The question here is which of 12 crystals of space group Fm-3m has a formation energy of -3.0371 eV/atom, within 0.1000 eV/atom. We calculate the formation energy for one candidate at a time with PBEsol in VASP 6.6.1.

Known mean atomic mass of the candidates:

| candidate | mean atomic mass (u) |
|---|---|
| Ba2TiPbO6 | 62.6 |
| BaCaSn2O6 | 51.1 |
| Sr2FeMoO6 | 42.3 |
| Y6GaInC2 | 74.2 |
| CeTl3F6 | 86.7 |
| Ca2TiTaO6 | 40.5 |
| Sr2ZrGeO6 | 43.5 |
| La2ScGaO6 | 48.8 |
| La2MnNiS6 | 58.4 |
| CuW2O6 | 58.6 |
| Cs3ScBr6 | 92.3 |
| MnFePt6 | 160.2 |

To choose among the candidates, we lean on earlier results for crystals of space group Fm-3m. In those, a higher mean atomic mass mostly came with a higher formation energy.

First up is La2MnNiS6, with a formation energy of -1.2170 eV/atom.

Too high, so the next candidate should have a lower mean atomic mass. We take Ca2TiTaO6 (40.5 u) and get -3.0924 eV/atom.

This crystal meets the target of -3.0371 eV/atom within the tolerance, and the search ends.